## Finding the strain along the line at right angles to a shortest lattice vector under uniaxial stress that gives GaSe (single layer) a chosen minimum direct gap

Our target is a minimum direct gap of 2.07 eV for GaSe (single layer), within 0.02 eV. We vary the strain along the line at right angles to a shortest lattice vector under uniaxial stress and calculate each setting with PBE+SOC in GPAW 26.7.0. Before these calculations, we relax the crystal structures with PBE. Here the calculation accepts only a few settings, namely -3, -1.5, 0, +1.5 and +3 %.

We start with 0 % and obtain 1.88 eV. The result is below the target. To find the direction, we run at -3 % as well, and obtain 2.08 eV. We are now within the tolerance, so no further run is needed. The search takes two runs in total. If we interpolate between the runs, exactly 2.07 eV lies at about -2.85 %.